Goal: an effective electron mass of 0.737 mₑ, within 0.020 mₑ. Candidates: 8 crystals that contain yttrium. Method: PBEsol in VASP 6.6.1, one candidate per run. We already have the band gap of each candidate from earlier calculations. They are listed below.

| candidate | structure | band gap (eV) |
|---|---|---|
| Y2AgAuO4 | P-6m2 | 2.42 |
| YGaIn4N6 | P-3m1 | 0.60 |
| YSc2Al2N5 | Immm | 0.44 |
| Y3ScGa2N6 | Cm | 1.74 |
| YCu3Bi2O6 | C2/m | 1.60 |
| Y2InCu3O6 | C2/m | 1.88 |
| Y2ScGaN4 | P-42m | 0.51 |
| YAlO3 | Imma | 4.34 |

Among crystals that contain yttrium, earlier results link band gap and effective electron mass. A larger band gap mostly means a larger effective electron mass. We pick candidates on that basis.

The calculation for Y2ScGaN4 comes first. It gives an effective electron mass of 0.289 mₑ. Too low. Next is Y3ScGa2N6, whose band gap is larger (1.74 eV). The result is 0.288 mₑ. This is further from the target, not closer. So the band gap is not the only factor. We go on with the search after Y3ScGa2N6. To bring the value up, the next candidate has a larger band gap: Y2AgAuO4 (2.42 eV). It returns 0.750 mₑ. This is the crystal we were looking for.